At which biaxial strain in the (001) plane does the mean nearest-neighbour distance of WMoO6 (P4mm) come to 1.8412 Å, within 0.0010 Å? This was answered with PBEsol calculations in VASP. Runs were possible only at 0, +0.75, +1.5 and +2.25 %.

At 0 %, the first run gave 1.8166 Å. The value so far was too low. Since stretching a crystal usually moves its atoms apart, the next run used +1.5 %, which gave 1.8324 Å. The last two results, joined by a straight line, pointed to about +2.34 %. The nearest setting was +2.25 %, which gave 1.8410 Å. This was within the tolerance, and the search for 1.8412 Å ended after three runs.